The effective hole mass of crystals of three elements and the choice of one crystal to match a target

Using r2SCAN+D3(BJ) in VASP, we calculated the effective hole mass of one candidate at a time, looking among 14 crystals of three elements for a value of 3.523 mₑ within 0.100 mₑ. From earlier calculations, the band gap was available for all candidates, as shown here.

```
candidate  structure  band gap (eV)
PdPt3S8         R-3m          0.560
Be2BrCl3          Cm          6.653
BiSeCl          Pnma          1.971
ZnSnO3           R32          1.870
In2SeS         P-3m1          1.060
Bi4Sb2Se3      P-3m1          0.586
In8Se7S           Pm          0.877
H8SeC13         P2/c          2.479
Ga4Te3Se        P3m1          0.727
Pt3SnS8        P-3m1          1.021
Si2SnC3         P3m1          0.995
GaB3N4          C2/m          1.912
BiSbSe3           Cm          0.405
Al8Se5S3          Cm          1.563
```

For crystals of three elements, earlier results indicated that a larger band gap mostly went with a larger effective hole mass. We used this to choose among the candidates.

The first candidate was BiSeCl, whose effective hole mass came out as 1.204 mₑ. The last value fell short of the target, so Be2BrCl3, with its larger band gap of 6.653 eV, was calculated next, giving 3.537 mₑ. With the value inside the tolerance around the target of 3.523 mₑ, this crystal was the answer, found after two runs.